Finding the share of Ti replaced by Sn that gives TiO2 (P6_3/mmc) a chosen mean nearest-neighbour distance

Our target is a mean nearest-neighbour distance of 1.7929 Å for TiO2 (P6_3/mmc), with a tolerance of 0.0040 Å. The setting we vary is the share of Ti replaced by Sn, and each run uses rigid-ion Morse in LAMMPS 22 Jul 2025. Runs are limited to 0, 25, 50, 75 and 100 %, and no other setting can be chosen.

At 50 %, the first calculation gives 1.8049 Å. The value is too high. With only one run we cannot tell the direction, so we try 25 % next and get 1.7925 Å. The result is within the tolerance, which ends the search. Exactly 1.7929 Å would correspond to about 25.8 %, interpolated between the runs.